This section looks for the thickness of a film with (10-10) faces that brings the mean nearest-neighbour distance of Ti2O (CdI2 type) to 2.1190 Å within 0.0020 Å. Each run is a MACE-MPA-0 calculation in MACE. The available settings are 7.7, 10.2, 12.8 and 15.3 Å. Nothing in between can be computed.

We start at 12.8 Å and get 2.1122 Å. Since the value is too low and one run gives no direction, we try 10.2 Å next, which gives 2.1040 Å. Wrong direction. The next setting, 15.3 Å, lies on the other side and gives 2.1185 Å. This value is close enough to the target, and we stop after three runs.